At what pressure does the volume per atom of Mg2C3 (Pnnm) come to 11.318 Å³, within 0.060 Å³? The runs below, done with HSE06 in VASP, answer this. Keep in mind that we can run it at 0, 3, 6 and 12 GPa, and at no other setting.

At 0 GPa, the first calculation gave 12.515 Å³. Up to now the value is too high. It is known that pressure lowers the volume per atom. Following that, the search moves on to 6 GPa, where the result is 11.828 Å³. Going by a straight line through the last two points, the target should be reached near 10.5 GPa. The nearest available setting, 12 GPa, gave 11.291 Å³. This result is close enough to 11.318 Å³, so no further runs are needed. The search took three runs in total.